# Which share of Te replaced by Se gives Cs2Te3 (Cmc2_1) the volume per atom I wanted

To find the share of Te replaced by Se that brings the volume per atom of Cs2Te3 (Cmc2_1) to 47.40 Å³ (within 0.06 Å³), I ran a series of PBE calculations in VASP. Keep in mind that I can only compute at 0, 16.7, 66.7, 83.3 and 100 %.

At 100 % the first calculation gives 40.80 Å³.

A run at one limit of the range gave a value that is too low. The search can only move inward from there. Next comes 83.3 %, with a result of 41.17 Å³.

Right direction, not far enough. Going on to 66.7 % gives 41.43 Å³.

The last step helped but wasn't enough, so I went further to 0 %, which comes out at 47.39 Å³.

That meets the target within the tolerance, after four runs.